# Target formation energy in crystals that contain tantalum

Which of 9 crystals that contain tantalum has a formation energy of -0.558 eV/atom, within 0.070 eV/atom? The formation energy is calculated with rev-vdW-DF2 in VASP 6.6.1, one candidate at a time.

Values of mean nearest-neighbour distance from earlier calculations are available for all candidates and are shown in the following table.

| candidate | structure | mean nearest-neighbour distance (Å) |
|---|---|---|
| TaNbS4 | P-6m2 | 2.48 |
| TaMoO4 | P-6m2 | 2.06 |
| Ta4MoN4Cl4 | P3m1 | 2.22 |
| Ta2NbReS8 | P3m1 | 2.45 |
| TaNb2ReS8 | P2/m | 2.45 |
| ScTaSn2O6 | Pmm2 | 2.02 |
| TaWSe4 | P-6m2 | 2.58 |
| Ta2PtSnSe8 | P3m1 | 2.62 |
| ZrTaTeSe3 | P3m1 | 2.69 |

For crystals that contain tantalum, earlier results indicate that the formation energy is mostly higher where the mean nearest-neighbour distance is larger. The choice of candidates follows this trend.

1. The search begins with TaNb2ReS8, which gives -0.984 eV/atom.
2. Since the value is below the target, the next candidate has a larger mean nearest-neighbour distance: TaWSe4 at 2.58 Å, giving -0.668 eV/atom.
3. Linear estimate from the last two results: a mean nearest-neighbour distance of about 2.63 Å. Nearest remaining candidate: Ta2PtSnSe8 (2.62 Å). Result: -0.528 eV/atom.

This crystal meets the target of -0.558 eV/atom, and the search stops here.